The density of states near the Fermi level of BaHfGe2Cl (Cc) depends on the strain along [100] under uniaxial stress. The setting at which it reaches 0.368 states/eV per atom, within 0.005 states/eV per atom, is located here by calculations with PBEsol in GPAW. Calculations can be performed only at the following settings: -2.4, -1.2, 0, +1.2 and +2.4 %.

At 0 %, the starting point, the result is 0.406 states/eV per atom. The value exceeds the target. One run alone does not indicate the direction of change, so a further run follows at -2.4 %, giving 0.472 states/eV per atom. On a linear estimate from the preceding two runs, the target should be met near +1.4 %. The next run is at +1.2 %, the nearest setting available, and gives 0.386 states/eV per atom. Drawing a straight line through the two most recent results, one expects the target at roughly +2.0 %. At +2.4 %, the nearest setting to this, the value is 0.370 states/eV per atom. The result is thus close enough to the target, and the search is complete after four runs.